### Finding the biaxial strain in the (001) plane that gives ZrTiO4 (I-4m2) the right volume per atom

The aim here is to find the biaxial strain in the (001) plane at which the volume per atom of ZrTiO4 (I-4m2) reaches 12.80 Å³, within 0.02 Å³. Calculations with rigid-ion Morse in LAMMPS 22 Jul 2025 provide the answer. Runs are available at -1, 0, +1 and +2 % and at no other settings.

To begin with, a run at 0 % gives 12.91 Å³. It is known that stretching a crystal usually gives it more volume. Since the value found so far is too high, the search shifts accordingly to -1 %, where the result is 12.79 Å³. That falls inside the tolerance, which brings the search to a close. Interpolation suggests that precisely 12.80 Å³ corresponds to a setting of about -0.92 %.